The aim is to identify which of 11 crystals of four elements has a mean nearest-neighbour distance of 2.12 Å within 0.03 Å. Candidates are calculated one after another with r2SCAN in VASP 6.6.1. The following table gives the known mean atomic mass of every candidate.

\begin{tabular}{lr}
\hline
candidate & mean atomic mass (u) \\
\hline
Co4CuPt3O8 (R-3m) & 63 \\
Cs2SnBr3Cl3 (R-3m) & 81 \\
YSc2InN4 (I4/mmm) & 44 \\
ZnHg2Te2S (P3m1) & 126 \\
HfTi3Si2Ge2 (Pm) & 65 \\
MgSnTeSe (Ima2) & 87 \\
MgZnP2C2 (Pmm2) & 29 \\
BeCd4Te3Se2 (Cm) & 100 \\
Al8CoNi4Pt (P2/m) & 50 \\
Ca3Hf3Sn2C2 (P-4m2) & 92 \\
Li2InPTe (P4/mmm) & 57 \\
\hline
\end{tabular}

In earlier results for crystals of four elements, the mean nearest-neighbour distance is mostly larger when the mean atomic mass is higher. The selection of candidates is based on this.

As the first candidate, Cs2SnBr3Cl3 is calculated, and its mean nearest-neighbour distance comes out as 2.79 Å. A lower mean atomic mass is sought in the next candidate because the last result lies above the target. This leads to YSc2InN4, with 44 u, which gives 2.31 Å. Drawing a straight line through the last two points, the target should sit near a mean atomic mass of 29 u. MgZnP2C2 is nearest among those left, with 29 u, and comes out at 1.90 Å. The search was concluded without a match after three runs. Based on the results obtained and the rule used to guide the search, the sought crystal is expected to have a mean atomic mass between 29 u and 44 u, but none of the untried candidates falls within this range. The closest result was obtained for YSc2InN4, with 2.31 Å.